Locating the share of Te replaced by S at which SnPb4Te4Se (Imm2) attains a prescribed band gap

This section follows a search for the share of Te replaced by S that gives SnPb4Te4Se (Imm2) a band gap of 0.45 eV, within 0.01 eV, the band gap being calculated with PBE in VASP. It should be kept in mind that the available settings are restricted to 0, 25, 75 and 100 %, and no calculation can be performed between or beyond them.

We begin at 75 %, where the calculation gives 0.24 eV.
The result falls short of the target. With only one run it is not yet known which way the setting should change, so a second run follows at 0 %, and it yields 0.45 eV.
This meets the target 0.45 eV within the tolerance, which concludes the search after two runs.